To find where the strain normal to the plane of LiFeS2O8 (C2/m) equals −0.19 % within 0.04 %, we vary the biaxial strain in the (100) plane and calculate each setting with SevenNet-l3i5 in SevenNet 0.13.0. We compute this quantity only at -1.5, -0.75, +0.75 and +1.5 %.

A first calculation at −1.5 % gives 0.47 %.
Because a crystal that is stretched in a plane usually gets thinner across it and the present value is too high, we choose −0.75 % as the next setting. It gives 0.22 %.
A straight line through the last two runs reaches the target at about +0.48 %. The nearest available setting, +0.75 %, gives −0.20 %.
With this value inside the tolerance around the target of −0.19 %, the search concludes.